The task is to find the biaxial strain in the (001) plane that brings the strain normal to the plane of LiBiI4 (Imma) to -0.64 %, within 0.09 %. Calculations with PET-OMat-S in UPET 0.3.1 answer it. At present the workflow accepts just the settings -1, -0.5, +0.5 and +1 %.

The first run, at -1 %, gives 0.61 %.
The result so far is too high. Since a crystal that is stretched in a plane usually gets thinner across it, the search moves to -0.5 %, which gives 0.48 %.
The direction is right and the step too small. We go on to +0.5 % and get -0.64 %.
The result matches -0.64 % within the tolerance, and the search stops after three runs.